The question is at which biaxial strain in the (111) plane the in-plane stress of K2ReBr6 (Fm-3m) reaches −0.5 GPa, within 0.1 GPa. I answered it with MACE-MPA-0 calculations in MACE. For reference, the setup only allows runs at -2, -1, +1 and +2 %.

Starting at +1 %, the result is 0.2 GPa. As the value is too high and more stretching needs more tensile stress, the search shifts to −1 %. That run gave −0.2 GPa.

Going by a straight line through the previous two points, the target should be near −2.5 %. At −2 %, the nearest setting on offer, the result is −0.5 GPa. That sits within the tolerance of the target, so no further runs are needed. Total: three runs.